At what biaxial strain in the (001) plane does the minimum direct gap of HfTiO4 (I-4m2) reach 3.617 eV, to within 0.009 eV? In this example we answer that question with mBJ calculations in VASP 6.6.1. Before these calculations, the crystal structures were relaxed with a different method, PBEsol. We are limited to a fixed set of settings here, namely -2.4, -1.6, -0.8 and 0 %, so no other values can be chosen.

The first run, at 0 %, gives 3.564 eV.

As the first run was made at an end of the range and fell short, there is just one direction left to explore. Trying -1.6 % gives 3.671 eV.

Using a linear estimate based on the last two runs, the target should lie at about -0.79 %. We try -0.8 %, the nearest available setting, which gives 3.615 eV.

This is within the tolerance, so the search ends here.